I am looking for the share of Zn replaced by Cd at which the band gap of ZnO (wurtzite) comes to 0.180 eV (within 0.050 eV), using r2SCAN+rVV10 in the unnamed code. I can only run calculations at the following settings: 0, 33.3, 66.7 and 83.3 %.

At 0 % I get 1.192 eV. Since the first value, taken at one end of the available settings, was too high, the remaining candidates all lie on a single side. Next comes 33.3 %, and it gives 0.631 eV. A straight line through the last two runs reaches the target at about 60 %. The nearest available setting is 66.7 %, which gives 0.299 eV. The linear estimate from the last two runs is about 79 %. At 83.3 %, the nearest setting I can use, the result is 0.180 eV. This is within the tolerance, so I stopped the search after four runs.